# Finding the biaxial strain in the (001) plane that gives Si4SnC (Imm2) the wanted density of states near the Fermi level

At which biaxial strain in the (001) plane does Si4SnC (Imm2) have a density of states near the Fermi level of 0.159 states/eV per atom? We accept a deviation of 0.005 states/eV per atom. The calculations use r2SCAN in VASP. You can run the calculation at -3.6, -2.4, -1.2 and 0 %, but at no other setting.

At 0 %, the first run gives 0.112 states/eV per atom.

Our first run took an end setting. The value came out too low. So we can only move in one direction. We try −1.2 % and get 0.157 states/eV per atom. We are close enough to 0.159 states/eV per atom now, so we stop. In total we made two runs.